The question was which of 12 crystals that contain zinc had a volume per atom of 23.754 Å³, within 0.600 Å³. We calculated the volume per atom one candidate at a time, with vdW-DF-cx in SIESTA 5.4.2.

The mean atomic mass was already known for every candidate. It is listed below.

| candidate | mean atomic mass (u) |
|---|---|
| Zn2PBr (R3m) | 60.4 |
| ZnS (NiAs type) | 48.7 |
| MgZn2CdO4 (Amm2) | 41.4 |
| Mg3Zn4Se4S3 (Imm2) | 53.3 |
| Zn3Cd3Te2Se2S2 (Pc) | 84.2 |
| Zn3Cd5Se7S (R3m) | 83.9 |
| MgZnO2 (R-3m) | 30.4 |
| MgZn2Ge3O6 (P3m1) | 39.1 |
| HgZnTe2 (R-3m) | 130.3 |
| ZnAu2SnS4 (I-4) | 88.3 |
| MgZn4Se2S3 (R3m) | 54.0 |
| Mg3ZnO4 (Pmm2) | 25.3 |

We relied on a trend seen in crystals that contain zinc. Where the mean atomic mass was higher, the volume per atom was mostly larger too. The next candidate was picked on that basis.

First came ZnS. Its volume per atom was 16.181 Å³. The value fell short, so we moved to a higher mean atomic mass. Zn3Cd3Te2Se2S2, at 84.2 u, gave 26.494 Å³. A straight line through the last two results put the target at a mean atomic mass of about 74.8 u. Of the crystals left, Zn3Cd5Se7S came nearest, with 83.9 u. It gave 26.474 Å³. Too high. The next candidate needed a lower mean atomic mass. Zn2PBr had 60.4 u and gave 23.852 Å³. This crystal met the target of 23.754 Å³. The search ended.